# Which pressure gives PbSe (rock salt) the wanted band gap

Search for PbSe (rock salt): at what pressure is the band gap equal to 0.23 eV, within 0.01 eV? Each run is a PBE calculation in Elk. Geometries were not relaxed here. They were taken from a relaxation with PBEsol. Runs are available only at 0, 0.5, 1 and 1.5 GPa.

Run 1 at 0 GPa gives 0.26 eV. Since the first value was too high and came from an end setting, the search can only move one way. It moves to 0.5 GPa, which gives 0.23 eV. That is close enough to 0.23 eV. Search done after two runs.